# Target electron mean free path at 300 K for TiH2 (I4/mmm) through adjustment of the pressure

The target is an electron mean free path at 300 K of 9.0 nm for TiH2 (I4/mmm), with a tolerance of 0.1 nm. We vary the pressure and calculate each setting with r2SCAN in the unnamed plane-wave code. We can run the calculation at 0, 2.5, 5 and 7.5 GPa, and at no other setting.

Our starting point is 0 GPa, which gives 7.8 nm. Since the first run, at the very edge of the range, fell short of the target, the search could only move one way. The run at 2.5 GPa followed and returned 8.4 nm. A straight line through the last two runs reaches the target at about 5.0 GPa. The nearest available setting is 5 GPa, which gives 9.0 nm. This meets the target of 9.0 nm within the tolerance, so no further runs are needed.